Selection among films with (11-20) faces by surface energy

This search looks for a crystal with a surface energy of 0.34 J/m², within 0.05 J/m², among 11 films with (11-20) faces. Each candidate is calculated separately with r2SCAN as implemented in the unnamed plane-wave code. The table below lists the mean nearest-neighbour distance of each candidate, taken from earlier calculations.

| candidate | crystal structure | film | mean nearest-neighbour distance (Å) |
|---|---|---|---|
| SrPt2Si(11-20) | P6_222 | 7.2 Å | 2.4855 |
| InGaZnO4(11-20) | R3m | 6.6 Å | 1.9316 |
| PbTe(11-20) | NiAs type | 9.0 Å | 3.0748 |
| SnPbTeS(11-20) | R3m | 8.8 Å | 2.7417 |
| MgTe(11-20) | NiAs type | 12.5 Å | 2.8654 |
| GaIn2As3(11-20) | P3m1 | 10.7 Å | 2.5330 |
| VGe2(11-20) | P6_222 | 4.0 Å | 2.4736 |
| Sn2SeS(11-20) | R-3m | 6.3 Å | 2.7700 |
| AlBN2(11-20) | P3m1 | 4.3 Å | 1.6026 |
| MgCdSe2(11-20) | R3m | 10.8 Å | 2.5579 |
| In2CO(11-20) | P3m1 | 5.6 Å | 2.1344 |

Within films with (11-20) faces, earlier results associate a larger mean nearest-neighbour distance mostly with a lower surface energy, which guides the choice.

1. The first calculation, for In2CO(11-20), gives 1.13 J/m².
2. As the result lies above the target, Sn2SeS(11-20) is chosen next for its larger mean nearest-neighbour distance of 2.7700 Å. It yields 0.50 J/m².
3. Joining the two latest results by a straight line gives a mean nearest-neighbour distance of roughly 2.9314 Å for the target. Among those left, MgTe(11-20), with 2.8654 Å, lies nearest. Its result is 0.33 J/m².

This meets the target within the tolerance, and the crystal sought is thus identified.